For MoB2 (P6_3/mmc), the aim is a volume per atom of 8.573 Å³, within 0.020 Å³. The pressure is varied, and each setting is calculated with PET-OMAD-S in UPET. No settings other than 0, 4, 8 and 16 GPa can be run.

Starting at 0 GPa, the calculation returns 9.005 Å³.
Because pressure lowers the volume per atom, the search can respond to a value that is too high in a definite way. It continues with 4 GPa. That run gives 8.884 Å³.
A linear estimate from the last two results points to about 14.3 GPa. The closest setting that can be used is 16 GPa. It yields 8.569 Å³.
The target of 8.573 Å³ is thus met within the tolerance. The search ends after three runs.